## SiGeO4 (P321): volume per atom as controlled by strain along [0001] under uniaxial stress

The aim is to find the strain along [0001] under uniaxial stress at which SiGeO4 (P321) has a volume per atom of 16.843 Å³ (tolerance 0.005 Å³). Calculations were run with PBEsol in GPAW. The available settings are limited to -1, 0, +1 and +2 %.

At +1 %, the starting point, the result is 16.907 Å³. The value so far is too high. Since stretching a crystal usually gives it more volume, the next run used −1 %, which gave 16.840 Å³. The result falls within the tolerance, which completes the search. By interpolation, the value of exactly 16.843 Å³ corresponds to roughly −0.91 %.